Finding the pressure that sets the minimum direct gap of SnPbO3 (cubic perovskite)

The task is to find the pressure at which SnPbO3 (cubic perovskite) has a minimum direct gap of 2.43 eV, within 0.04 eV. Each trial is a PBE calculation in Quantum ESPRESSO 7.5. The calculations can be carried out only at the following settings: 0, 2, 4 and 8 GPa.

At 0 GPa the calculation gives 2.04 eV. With the first run made at a limit of the range and its value too low, settings on only one side are left for consideration. 4 GPa is selected next. The result is 2.41 eV. That result is close enough to the target of 2.43 eV, and the search ends after two runs.